**Choosing the strain along [001] under uniaxial stress that gives Al2NiCu (Imm2) a target volume per atom**

The task: find the strain along [001] under uniaxial stress at which Al2NiCu (Imm2) has a volume per atom of 12.792 Å³, give or take 0.004 Å³. Each trial is a PET-MAD-S 1.6 calculation run in UPET. Only the settings -0.5, 0, +0.5 and +1 % are open to us, so we work with these.

At 0 %, the first calculation gives 12.731 Å³. So far the result is too low. Here it helps that stretching a crystal usually gives it more volume. Following that, we move to +1 %, which gives 12.791 Å³. This meets the target of 12.792 Å³ within the tolerance, which took two runs in all.